Screening crystals that contain nitrogen for a target mean nearest-neighbour distance

The task is to find, among 12 crystals that contain nitrogen, one whose mean nearest-neighbour distance is 2.19 Å to within 0.02 Å. Each candidate is calculated separately with WC in SIESTA 5.4.2. Each candidate's mean atomic mass is already available, as the table shows.

```
candidate,mean atomic mass (u)
Sc4AlGa3N8 (Cm),33.00
Nb3N2O3 (Cmc2_1),44.34
TaWN (P3m1),126.27
AlIn2N3 (C2/m),49.77
Si3N4 (I-43d),20.04
ZrHfTi4N6 (Cm),45.44
In3SbN2 (I-4m2),82.37
Sr3AsN (Pm-3m),70.36
TaW2N3 (P-62m),98.44
Zn3MoN4 (Pmc2_1),43.51
InN (zinc blende),64.41
Zn2SiGeN4 (Pc),35.94
```

The choice is guided by earlier results for crystals that contain nitrogen, in which a higher mean atomic mass mostly comes with a larger mean nearest-neighbour distance.

For the first candidate, Nb3N2O3, the calculation gives 1.97 Å. The result is below the target. We therefore turn to a crystal with a higher mean atomic mass, namely Sr3AsN (70.36 u), and obtain 2.74 Å. A linear estimate based on the last two results points to a mean atomic mass of about 51.77 u. We take AlIn2N3, whose mean atomic mass of 49.77 u is closest among those left, and get 2.16 Å. The value falls short of the target, which points to a crystal with a higher mean atomic mass. InN has 64.41 u, and its calculation gives 2.18 Å. Since this result lies within the tolerance, this crystal is the one sought.